Among 12 crystals that contain titanium, we want one whose density of states near the Fermi level is 1.06 states/eV per atom, within 0.03 states/eV per atom. The density of states near the Fermi level is calculated for each candidate in turn, with optB86b-vdW in VASP. Before these calculations, the structures were relaxed with a different method, PBEsol. The mean atomic mass of each candidate is already known and is listed below.

```
candidate,structure,mean atomic mass (u)
TiTaCN,R3m,63.7
Sr2TiNbO6,P4/mmm,41.2
TiPd,P2_1/m,77.1
TiIrRu2,P4/mmm,110.6
TiSiGe,Fdd2,49.5
TiAlN2,P4/nmm,25.7
Ti2CuAuSi4,P-4m2,58.6
ZrTiCo4Si4,C2/m,48.7
ZrTiSi2Ge2,C2,56.8
TiTa2VC4,C2/m,63.6
Hf2TiMoN4,I4/mmm,69.6
Ti2SiC,R-3m,34.0
```

Among crystals that contain titanium, those with a higher mean atomic mass mostly have a higher density of states near the Fermi level as well, judging by earlier results. That shapes which candidate we try.

1. Our first run is on TiTaCN, which gives 0.33 states/eV per atom.
2. Since the value is too low, we try TiIrRu2, which has a higher mean atomic mass of 110.6 u. Result: 1.11 states/eV per atom.
3. The result is above target, so a lower mean atomic mass is called for. TiPd has 77.1 u and comes out at 1.07 states/eV per atom.

The search is done, since this crystal is the match. Total: three runs.